At which pressure does Au2P3 (C2/m) reach a change in volume per atom of -3.31 %, within 0.20 %? PET-OMat-S calculations in UPET answer this. The search is restricted to the settings 1.5, 3, 4.5 and 6 GPa.

The run at 6 GPa comes out at -6.14 %.

Since the first run, at an end setting, already gave a value that is too low, only one side is left. Next: 3 GPa, giving -3.37 %. The result is close enough to -3.31 %, so the search is complete after two runs.